Finding a crystal with a given elastic constant C11 among crystals that contain cobalt

Among 13 crystals that contain cobalt, we look for one with an elastic constant C11 of 236 GPa ± 6 GPa. Candidates are calculated one by one with PBE in Quantum ESPRESSO. From earlier calculations, the candidates have the following mean nearest-neighbour distances:

| candidate | mean nearest-neighbour distance (Å) |
|---|---|
| TiMnCo2 (Heusler) | 2.53 |
| CoCu (P4/nmm) | 2.47 |
| CoAg (P4/nmm) | 2.57 |
| TiAl5CoW (P4/mmm) | 2.65 |
| TiBeCo2 (Heusler) | 2.42 |
| TiTaAl5Co (P4/mmm) | 2.69 |
| FeCo (CsCl type) | 2.46 |
| ZrCoAs (half-Heusler) | 2.53 |
| TiCo2Sn (Heusler) | 2.64 |
| MgCoO3 (R-3) | 1.91 |
| V2MnCoBi2 (R3m) | 2.50 |
| V2MnCoP2 (R3m) | 2.30 |
| VCoSi (half-Heusler) | 2.35 |

In earlier results on crystals that contain cobalt, the elastic constant C11 was mostly lower for those with a larger mean nearest-neighbour distance. This trend guides the choice. The first calculation, for TiBeCo2, gives an elastic constant C11 of 327 GPa. The last result is above the target, so TiTaAl5Co follows, whose mean nearest-neighbour distance of 2.69 Å is larger. It yields 200 GPa. A linear estimate from the last two results places the target near a mean nearest-neighbour distance of 2.61 Å. The closest candidate left is TiCo2Sn, at 2.64 Å, which yields 237 GPa. This is the crystal the search was looking for. It took three runs.